## Adjusting biaxial strain in the (110) plane to set the density of Al2Cu (I4/mcm)

Objective: find the biaxial strain in the (110) plane at which the density of Al2Cu (I4/mcm) reaches 4.36 g/cm³ within 0.01 g/cm³. Each run is a PBEsol calculation in the unnamed plane-wave code. Runs are available only at the following settings: 0, +1, +2 and +3 %.

Starting at 0 %, the result is 4.50 g/cm³. Because stretching a crystal usually lowers its density, and the value obtained so far is too high, the search moves to +2 %. This run gives 4.40 g/cm³. A straight line through the two most recent results crosses the target at approximately +2.8 %. Calculated at +3 %: 4.36 g/cm³. The tolerance is met. No further runs are made.